**Choosing biaxial strain in the (001) plane to set the strain normal to the plane of SrTiSnPbO6 (Pmm2)**

Question: what biaxial strain in the (001) plane gives SrTiSnPbO6 (Pmm2) a strain normal to the plane of 4.45 %, within 0.30 %? The runs below use LDA as implemented in the unnamed code. I can run calculations only at the following settings: -3, -1.5, +1.5 and +3 %.

Starting at +1.5 %, I get −1.27 %. So far the result is too low. Because a crystal that is stretched in a plane usually gets thinner across it, the next run used −1.5 %. It gives 1.43 %.

The last step went the right way but not far enough, so I go on to −3 %. It gives 4.52 %. This result lies within the tolerance of the target, and I stop after three runs. I estimate by interpolation that exactly 4.45 % corresponds to about −2.97 %.

For reference, I give the full list of runs in the order in which they were carried out.

```
strain (%)  normal strain (%)
1.5                     −1.27
−1.5                     1.43
−3                       4.52
```